The task was to find the biaxial strain in the (0001) plane at which the band gap of Zn2CdHgS4 (P3m1) reached 1.616 eV, within 0.007 eV. This was determined with GLLB-SC calculations in GPAW. The geometries used were taken from prior relaxations with r2SCAN. The calculations could be set up at -2, -1, 0, +1 and +2 % and at no other settings.

The search started at 0 %, which gave 1.708 eV.

Too high. A further run at −1 % was made to establish the direction and returned 1.670 eV.

A straight line through the last two runs reached the target at about −2.4 %. The nearest available setting was −2 %, which gave 1.615 eV.

The tolerance was met, and the search ended here.

A complete log of the runs, in order of execution, follows.

```
strain (%)	band gap (eV)
0	1.708
-1	1.670
-2	1.615
```